## Selection of sheets that contain antimony by minimum direct gap

Among 10 sheets that contain antimony, a crystal with a minimum direct gap of 0.996 eV within 0.020 eV is sought. The minimum direct gap is obtained for one candidate after another from rVV10 calculations in the unnamed plane-wave code.

The candidates and their mean nearest-neighbour distance, as obtained in earlier calculations, are listed in the table below.

```
candidate                             form  mean nearest-neighbour distance (Å)
SnBiSbTe4    parallel, Te over a deeper Te                                3.137
SnSb2Te4                          2 layers                                3.114
BiSbTeSe2          turned 180°, Se over Se                                2.954
Sb2Se3                            2 layers                                2.705
Ge2Sb4Te7Se                   single layer                                2.991
GeSbTe3                       single layer                                2.709
Bi4Sb2Te8S                        2 layers                                3.080
GeSb2Te3Se                    single layer                                2.964
Sb6Te4Se4S                    single layer                                2.949
SnBiSbSe4                     single layer                                2.938
```

Within sheets that contain antimony, earlier results show a smaller minimum direct gap for most of those with a larger mean nearest-neighbour distance. This serves as a guide in choosing among the candidates.

1. The initial candidate is Bi4Sb2Te8S, which gives 0.456 eV.
2. Since the result falls short of the target, the next candidate should have a smaller mean nearest-neighbour distance. This is GeSbTe3 (2.709 Å), which gives 1.101 eV.
3. With the result too high, a candidate with a larger mean nearest-neighbour distance is selected, namely SnBiSbSe4 at 2.938 Å. It yields 0.884 eV.

The search is closed without a match. Based on the results obtained and the rule used to guide the search, the desired crystal should have a mean nearest-neighbour distance between 2.709 Å and 2.938 Å, but none of the remaining candidates falls in that range. The closest result was that of GeSbTe3, at 1.101 eV.